At which biaxial strain in the (001) plane does the strain normal to the plane of Fe5Ni (Cmmm) reach -0.61 %, within 0.10 %? Calculations with EAM in LAMMPS answer this. We can run at -1.5, -0.75, +0.75 and +1.5 %. No other settings are possible.

We start at -0.75 %. The result is 0.58 %. The value so far is too high. We know that a crystal that is stretched in a plane usually gets thinner across it. This points to +0.75 % as the next setting. It gives -0.57 %. This result meets the target. The search stops after two runs.